The question here is at which pressure the lattice parameter a of CrWCN (I-4m2) reaches 4.2516 Å, within 0.0010 Å. We answer it with calculations using SevenNet-0 in SevenNet. Calculations are available only at the following settings: 0, 2, 4 and 6 GPa.

A first calculation at 0 GPa yields 4.2767 Å.

At this point the result is too high. It is known that pressure usually shortens the lattice parameters. The search therefore continues with 4 GPa, and the value becomes 4.2597 Å.

A linear estimate from the last two runs puts the target near 5.9 GPa. We use the closest available setting, 6 GPa, and get 4.2518 Å.

The result lies within the tolerance, and no further runs are needed.